Screening of crystals of space group P4/mmm for a target transverse speed of sound

Which of 12 crystals of space group P4/mmm has a transverse speed of sound of 5.48 km/s, within 0.10 km/s? The transverse speed of sound is calculated with PBEsol in the unnamed plane-wave code, one candidate at a time. The following table lists the mean nearest-neighbour distance for every candidate, taken from earlier calculations.

```json
[
  {"candidate": "ZrHf3N4", "mean nearest-neighbour distance (Å)": 2.2465},
  {"candidate": "Sc2AlRu", "mean nearest-neighbour distance (Å)": 2.8186},
  {"candidate": "TiCrCN", "mean nearest-neighbour distance (Å)": 2.0522},
  {"candidate": "ZrCrCN", "mean nearest-neighbour distance (Å)": 2.1811},
  {"candidate": "TaNb4Mo5", "mean nearest-neighbour distance (Å)": 2.7652},
  {"candidate": "Ti3Rh2Mo", "mean nearest-neighbour distance (Å)": 2.6464},
  {"candidate": "ZrHfC2", "mean nearest-neighbour distance (Å)": 2.3185},
  {"candidate": "PbSnS2", "mean nearest-neighbour distance (Å)": 2.9136},
  {"candidate": "AlRu3Mo2", "mean nearest-neighbour distance (Å)": 2.6219},
  {"candidate": "Ti2CuW", "mean nearest-neighbour distance (Å)": 2.6779},
  {"candidate": "AlRh2W", "mean nearest-neighbour distance (Å)": 2.6038},
  {"candidate": "AlRu2Mo3", "mean nearest-neighbour distance (Å)": 2.6939}
]
```

For crystals of space group P4/mmm, earlier results link a larger mean nearest-neighbour distance to a lower transverse speed of sound in most cases. The choice of the next candidate follows this trend.

1. The search starts with AlRu3Mo2, which gives 3.34 km/s.
2. The result is too low. A crystal with a smaller mean nearest-neighbour distance follows, TiCrCN at 2.0522 Å, and gives 5.47 km/s.

This crystal meets the target of 5.48 km/s within the tolerance and is the one that was looked for.